The strain along [100] under uniaxial stress needed for a target volume per atom in W5Mo (Cmmm)

Goal: find the strain along [100] under uniaxial stress that brings the volume per atom of W5Mo (Cmmm) to 16.069 Å³, give or take 0.010 Å³. Method: PET-OMat-S, code: UPET. The setup allows runs at -3, -2, -1 and 0 % and at nothing in between.

At −2 % the result is 15.969 Å³.

Our last value was too low, and since stretching a crystal usually gives it more volume, we know where to look next. The run at 0 % gives 16.109 Å³.

A straight line through the last two runs reaches the target at about −0.6 %. The nearest setting we can use is −1 %, and it gives 16.038 Å³.

Between the neighbouring settings −1 % and 0 % the result passes through 16.069 Å³, but neither run lands within the tolerance. The nearest is −1 % with 16.038 Å³. A straight line between the two results puts the crossing at about −0.6 %. No setting is found.